The task is to identify which of 10 crystals of space group P-3m1 has a band gap of 4.4 eV, within 0.1 eV. The band gap is calculated for one candidate at a time with HSE06 in VASP 6.6.1. The calculations were performed on structures that had been relaxed beforehand with PBEsol. The table below lists the known mean atomic mass for each candidate.

| candidate | mean atomic mass (u) |
|---|---|
| ScAlCu2O4 | 32.9 |
| Ba2NiPtSe6 | 100.2 |
| YGaN2 | 46.7 |
| Cs2ScAuCl6 | 72.0 |
| Be3Sb2 | 54.1 |
| K3NaCr2O8 | 26.6 |
| CdPb2Te2S | 135.7 |
| LiGaS2 | 35.2 |
| HgPb2Te3 | 166.3 |
| Mg3Te2S | 60.0 |

The selection relies on a trend seen in earlier results for crystals of space group P-3m1: those with a higher mean atomic mass mostly have a smaller band gap. The search begins with CdPb2Te2S. Its band gap is calculated as 0.7 eV. The result lies below the target, so ScAlCu2O4 is taken next because of its lower mean atomic mass of 32.9 u. It gives 3.5 eV. With the result too low, a candidate with a lower mean atomic mass is selected, namely K3NaCr2O8 at 26.6 u. It yields 4.4 eV. This is the crystal in question, and no further candidates are examined.